Matching a target mean nearest-neighbour distance of GeSnO2 (P4/nmm) through adjustment of the biaxial strain in the (001) plane

The question considered here is which biaxial strain in the (001) plane brings the mean nearest-neighbour distance of GeSnO2 (P4/nmm) to 2.1948 Å, to within 0.0010 Å. It is answered by calculations in the unnamed plane-wave code with rVV10. Runs were possible at -1.5, -0.75, 0, +0.75 and +1.5 % only, and the discussion below is confined to these settings.

As a starting point, the calculation at +1.5 % gives 2.2024 Å.

At +0.75 %, the calculation gives 2.1948 Å. This setting was selected because the preceding value was too high and because stretching a crystal usually moves its atoms apart.

This lies within the tolerance, and the search therefore ends after two runs.